Screening crystals that contain carbon by density

Which of these 13 crystals that contain carbon has a density of 8.477 g/cm³, give or take 0.500 g/cm³? We work through them one by one with TM runs in VASP. The mean atomic mass of each candidate is already known:

| candidate | structure | mean atomic mass (u) |
|---|---|---|
| Si2GeC | P-4m2 | 35 |
| InSiCN | P3m1 | 42 |
| W2C | P-31m | 127 |
| Ta3VC4 | Pm-3m | 80 |
| Hf4CN | Cmmm | 123 |
| Ti4CN | Cmmm | 36 |
| TiTa3C4 | Pm-3m | 80 |
| GaSiCN | P3m1 | 31 |
| MoC | WC type | 54 |
| SiC | wurtzite | 20 |
| Ta3C2 | R-3m | 113 |
| Zr3C2 | R-3m | 60 |
| LiAlC | half-Heusler | 15 |

In earlier results for crystals that contain carbon, those with a higher mean atomic mass mostly showed a higher density. So we lean on the mean atomic mass when choosing.

Starting with TiTa3C4: 12.267 g/cm³.

Too high, so we chose MoC, with a lower mean atomic mass of 54 u. It gives 8.720 g/cm³.

This is the crystal we were looking for, found after two runs.